We search for the shear strain between [1-100] and [0001] that brings the mean nearest-neighbour distance of Se (P3_221) to 2.4433 Å within 0.0004 Å, using LDA in VASP 6.6.1. The available runs cover 0, +2.25, +4.5 and +6.75 % and no settings in between.

We start at 0 % and obtain 2.4516 Å. The search opens at the extreme end of the range, and the result there is too high. That leaves settings on one side only. We run +2.25 % next and obtain 2.4497 Å. The last step goes the right way but not far enough, so the next run moves on to +6.75 %. It gives 2.4433 Å. This meets the target: +6.75 % gives 2.4433 Å, after three runs.